To pin down the pressure at which ZrTiSe4 (P-4m2) had a mean nearest-neighbour distance of 2.5902 Å, within 0.0020 Å, a series of PBEsol runs was made in Quantum ESPRESSO. Only a fixed set of settings was available for the simulations: 0, 1.5, 3 and 4.5 GPa.

The search began at 0 GPa, which gave 2.6129 Å. With the current value too high, the search drew on a basic fact: pressure usually brings the atoms closer together. Following it, the next run was made at 1.5 GPa and gave 2.6033 Å.

A straight line through the last two runs reached the target at about 3.5 GPa. The nearest available setting was 3 GPa, which gave 2.5941 Å. The change was in the right direction but too small, so 4.5 GPa was tried next and gave 2.5852 Å. Neither of the two neighbouring settings, 3 GPa and 4.5 GPa, gave a result within the tolerance, even though 2.5902 Å lay between their values. The best of them was 3 GPa, with 2.5941 Å. A straight line between the two results met the target at roughly 3.7 GPa.